The question here is what pressure brings the volume per atom of TaMoP2Cl2 (P-6m2) to 16.765 Å³, to within 0.050 Å³. Calculations with PBE+D3(BJ) in GPAW answer it. Calculations were possible at 0, 1, 2 and 4 GPa, and at no other settings.

First run at 0 GPa: 17.284 Å³.

The value so far is too high. Since pressure lowers the volume per atom, the next run goes to 2 GPa, which gives 16.780 Å³.

Close enough to the target of 16.765 Å³. Done after two runs.